Here's a search through 10 films that contain selenium for an electron affinity of 4.1 eV (tolerance 0.1 eV). Each electron affinity is a PBEsol calculation in Quantum ESPRESSO, done one candidate at a time.

Here is the band gap for each candidate, taken from earlier calculations:

| candidate | crystal structure | film | band gap (eV) |
|---|---|---|---|
| MgCd4Se4S(100) | Imm2 | 6.4 Å | 1.476 |
| Hg3SeS2(100) | I-4m2 | 6.3 Å | 0.702 |
| Cd3Te2Se(010) | Imm2 | 13.5 Å | 1.062 |
| Zn2TeSe(100) | Pmn2_1 | 6.2 Å | 2.163 |
| Sn2PbSe2S(10-10) | P-3m1 | 3.6 Å | 0.159 |
| K4TeSe(11-20) | R-3m | 5.6 Å | 1.907 |
| CdHgSeS(11-20) | R3m | 6.4 Å | 1.084 |
| PtGeSe(100) | Pca2_1 | 6.0 Å | 0.865 |
| PbSe(001) | rock salt | 18.5 Å | 0.672 |
| CdHgTeSe(11-20) | P3m1 | 4.5 Å | 1.743 |

Earlier results for films that contain selenium show that a larger band gap mostly goes with a smaller electron affinity, so that's a useful guide for picking the next candidate.

The first candidate is Cd3Te2Se(010), and its electron affinity comes out at 4.3 eV. That's too high, so next is a crystal with a larger band gap: CdHgSeS(11-20), at 1.084 eV. It gives 4.5 eV. CdHgSeS(11-20) went in the opposite direction to what the band gap suggested, so the band gap is only a rough guide. Since the result is above the target, I picked a crystal with a larger band gap, MgCd4Se4S(100) with 1.476 eV, and got 4.1 eV. This crystal fits 4.1 eV, which means the search is over after three runs.